Among 11 crystals of three elements, find one with an effective hole mass of 0.262 mₑ (tolerance 0.060 mₑ). Calculations: LAK in VASP, one candidate per run.

Previous calculations provide the minimum direct gap for each candidate, listed below.

| candidate | minimum direct gap (eV) |
|---|---|
| HfTiO4 (R-3m) | 2.3 |
| AlBN2 (P3m1) | 5.9 |
| Ca2AuN (Heusler) | 0.8 |
| In4As3P (Cm) | 0.5 |
| K3SbS4 (I-43m) | 2.9 |
| YTaO4 (Cmmm) | 3.3 |
| HfZnP2 (R3m) | 2.0 |
| Sr2TiO4 (I4/mmm) | 2.8 |
| AlIn3As4 (Pm) | 0.7 |
| Ga5AsP4 (I-4m2) | 2.1 |
| MgZn3S4 (Pmm2) | 3.3 |

For crystals of three elements, previous calculations show minimum direct gap and effective hole mass mostly rising together: a larger minimum direct gap, a larger effective hole mass. The choice follows from that. The first candidate is In4As3P, with an effective hole mass of 0.108 mₑ. Too low. A larger minimum direct gap should help, so the next candidate is Ca2AuN, with a minimum direct gap of 0.8 eV. It gives 0.287 mₑ. This crystal fits, so the search stops.